At which share of Sc replaced by Al does the maximum zone-centre vibration frequency of ScN (rock salt) come to 659 cm⁻¹, within 20 cm⁻¹? This is answered with PBEsol in VASP 6.6.1. Runs are available only at 0, 25, 50, 75 and 100 %.

A first run is made at 50 %. The result is 630 cm⁻¹.

The result is too low, but one run cannot show which way to move. A second run at 100 % gives 713 cm⁻¹.

A straight line through the last two runs reaches the target at about 67 %. The nearest setting available is 75 %. It gives 705 cm⁻¹.

The settings 50 % and 75 % are neighbours. The target of 659 cm⁻¹ lies between their results. Neither result is within the tolerance. The closest is 50 %, with 630 cm⁻¹. A straight line between the two results reaches the target at about 60 %.